The question here is at which strain along [010] under uniaxial stress the volume per atom of WMo2Si5Ge (Cm) reaches 13.33 Å³, to within 0.02 Å³. We answer it with r2SCAN calculations in VASP 6.6.1. The set of possible runs is fixed: -3.6, -2.4, -1.2 and 0 %.

Starting at 0 %, the result is 13.67 Å³. The value so far is too high. Since stretching a crystal usually gives it more volume, the next run moves to -1.2 %, which gives 13.55 Å³. A straight line through the last two runs reaches the target at about -3.4 %. The nearest available setting is -3.6 %, which gives 13.33 Å³. That is close enough to the target of 13.33 Å³, and the search stops after three runs.